**The strain along [010] under uniaxial stress that brings Cd4TeSe2S (Cm) to a chosen minimum direct gap**

At what strain along [010] under uniaxial stress does the minimum direct gap of Cd4TeSe2S (Cm) reach 0.41 eV, within 0.01 eV? Calculations with PBE in GPAW 26.7.0 answer the question. The calculations could be run only at -3, -2, -1 and 0 %.

The search begins at -3 %, which gives 0.26 eV. The first result, from an end of the range, was too low. All remaining settings lie on one side of it. The next choice is -1 %. That run returns 0.36 eV. A linear estimate from the last two runs puts the target near 0.0 %. We run at 0 %, the nearest setting. The result is 0.41 eV. It lies within the tolerance of the target. No further run is needed.

All of the calculations described so far appear below. They are listed in the order they were run.

| strain (%) | minimum direct gap (eV) |
|---|---|
| -3 | 0.26 |
| -1 | 0.36 |
| 0 | 0.41 |